The question is at which biaxial strain in the (001) plane the volume per atom of ZrTiNbN3 (Imm2) comes to 11.34 Å³ to within 0.02 Å³. It is answered by calculations with RPBE in SIESTA. The protocol allows calculations at -0.8, 0, +0.8 and +1.6 % and at no intermediate or further settings.

An initial run at 0 % returns 11.13 Å³.

At this stage the result is too low, and stretching a crystal usually gives it more volume. Setting +0.8 % is therefore run next. It gives 11.24 Å³.

A straight line through the last two runs reaches the target at about +1.53 %. The nearest available setting is +1.6 %, which gives 11.34 Å³.

At +1.6 %, with 11.34 Å³, the target is met. The search took three runs.

Each of the runs described is set out in the table that follows, in the order performed.

```json
[
  {"strain (%)": 0, "volume per atom (Å³)": 11.13},
  {"strain (%)": 0.8, "volume per atom (Å³)": 11.24},
  {"strain (%)": 1.6, "volume per atom (Å³)": 11.34}
]
```